Calculations with r2SCAN, performed in VASP, are used to locate the pressure at which TiNbIr2O8 (Cmmm) has a lattice parameter b of 6.4836 Å, within 0.0050 Å. Within this study, a crystal can be computed at 0, 4, 8 and 12 GPa only.

At 0 GPa, the starting point, the calculation returns 6.5223 Å. It is well established that pressure usually shortens the lattice parameters. As the current result was too high, the setting 8 GPa was the sensible next choice, and it returned 6.4496 Å. The two latest results, joined by a straight line, suggest about 4.3 GPa. At 4 GPa, the closest available value, the calculation gives 6.4847 Å. The value is acceptably close to 6.4836 Å, and no further runs are required.